Task: find the pressure at which the lattice parameter a of SrSe (rock salt) reached 6.1306 Å, within 0.0100 Å. Calculations were run with PET-OMat-S in UPET 0.3.1. Only the settings 0, 2, 4 and 8 GPa were available for runs.

A first calculation at 2 GPa gave 6.2102 Å. The value so far was too high. Since pressure usually shortens the lattice parameters, the next run used 8 GPa, on the side this pointed to, and gave 6.0077 Å. The last two results, joined by a straight line, put the target near 4.4 GPa. The next run was at 4 GPa, the closest available, and gave 6.1336 Å. That met the target within the tolerance. The search was closed after three runs.